At which strain along [010] under uniaxial stress does the mean nearest-neighbour distance of ZrTaGe2 (Pmm2) reach 2.802 Å, within 0.002 Å? I answer this with PBE calculations in CP2K. My calculations cover -2.4, -1.6, -0.8 and 0 % and nothing else.

The first run, at 0 %, gives 2.811 Å. So far the result is too high, and stretching a crystal usually moves its atoms apart. I therefore tried -0.8 % next and got 2.801 Å.

It meets the target of 2.802 Å within the tolerance, so I made no further runs. An interpolation between runs puts exactly 2.802 Å at about -0.720 %.